The question is at which pressure the change in volume per atom of CaVO3 (cubic perovskite) reaches −5.7 %, within 0.2 %. Calculations with PBE in GPAW are used to answer it. The accessible settings are limited to 3, 6, 9 and 12 GPa.

At 3 GPa, the first calculation gives −1.6 %. The first run used an extreme setting, and its value was too high. Only settings on one side therefore remain. The next run uses 9 GPa. It gives −4.3 %. A straight line through the last two runs reaches the target at about 12.1 GPa. The nearest available setting is 12 GPa, which gives −5.6 %. With this value the target is reached within the tolerance. The search is complete.